The task is to find the share of S replaced by Se at which the entropy at 298 K of ScS (rock salt) reaches 24.77 J/(K·mol of atoms), within 0.40 J/(K·mol of atoms). We answer this with PET-OMAD-S calculations in UPET. The available settings are 0, 25, 50, 75 and 100 %. Nothing in between can be computed.

At 50 %, our first calculation gives 28.69 J/(K·mol of atoms). Too high so far. To see which way the value moves, we try 100 % and get 32.08 J/(K·mol of atoms). That step went in the wrong direction. Going to the other side, at 25 %, we get 26.79 J/(K·mol of atoms). The last step went the right way but not far enough, so we go further, to 0 %. That gives 24.75 J/(K·mol of atoms). At 0 % the value is 24.75 J/(K·mol of atoms), which is close enough to 24.77 J/(K·mol of atoms). This took four runs.